**Looking among crystals of space group Pm-3m for a set transverse speed of sound**

Which of 11 crystals of space group Pm-3m has a transverse speed of sound of 3.0 km/s, to within 0.1 km/s? The transverse speed of sound is calculated with PET-OMAD-S in UPET 0.3.1, one candidate at a time. From earlier calculations, the candidates have the following values of mean nearest-neighbour distance.

```
candidate  mean nearest-neighbour distance (Å)
Y3TlC                                   2.6315
Na3LiBr4                                2.9130
Cs3LiF4                                 2.8776
La3AlN                                  2.7429
Sc3SnC                                  2.4251
Zr3InN4                                 2.2945
Sc3TiN4                                 2.1947
Rb3NaBr4                                3.3452
CsK3F4                                  2.7672
YPb3S4                                  2.8999
CsRb3H4                                 3.0167
```

Earlier results for crystals of space group Pm-3m show that those with a larger mean nearest-neighbour distance mostly have a lower transverse speed of sound. This guides the choice here, though the rule is drawn from crystals of space group Pm-3m only.

First candidate: Sc3SnC. It gives 4.1 km/s. Since the value is too high, Y3TlC is chosen for its larger mean nearest-neighbour distance of 2.6315 Å. Its result is 3.0 km/s. That result meets the target of 3.0 km/s, and the search stops after two runs.